The aim is to find, among 9 crystals that contain germanium, one with a band gap of 3.3 eV, to within 0.1 eV. The band gap is calculated with HSE06@PBE in GPAW, one candidate at a time. Before the calculations, the structures were relaxed using PBEsol. Listed below is the mean atomic mass of each candidate, known beforehand.

| candidate | mean atomic mass (u) |
|---|---|
| Ge2SeS (R-3m) | 64.1 |
| Ba3GeO5 (I4/mcm) | 62.7 |
| GeSb2O5 (Cmc2_1) | 49.5 |
| Hf3SiGe2N8 (C2/m) | 58.6 |
| MgGeAs2 (Pna2_1) | 61.7 |
| Si2GeSnO8 (P-1) | 31.3 |
| SiGe2SnO8 (P1) | 35.0 |
| WGeO5 (I4mm) | 48.1 |
| Li2GeO3 (Cmc2_1) | 22.4 |

For crystals that contain germanium, earlier data link a higher mean atomic mass to a smaller band gap in most cases, and this steers the selection.

The search starts with Hf3SiGe2N8, which gives 2.3 eV.

The last result is too low, so a crystal with a lower mean atomic mass comes next: GeSb2O5, at 49.5 u. It gives 3.4 eV.

This crystal is the one sought, and the search ends.